The task is to find the biaxial strain in the (001) plane at which the band gap of MgAl2O4 (spinel) reaches 7.11 eV, within 0.01 eV. This is determined by calculations with HSE06@PBE in GPAW. The calculations were performed on structures previously relaxed with PBEsol. Only the settings -1.5, -1, -0.5 and 0 % can be run.

At 0 %, the calculated value is 7.08 eV.
Run 1 was made at an extreme setting. Its result falls short of the target, which leaves the settings on one side as the only candidates. -1 % follows and yields 7.15 eV.
A straight line through the last two runs reaches the target at about -0.43 %. The nearest available setting is -0.5 %, which gives 7.11 eV.
This is within the tolerance, and the search ends.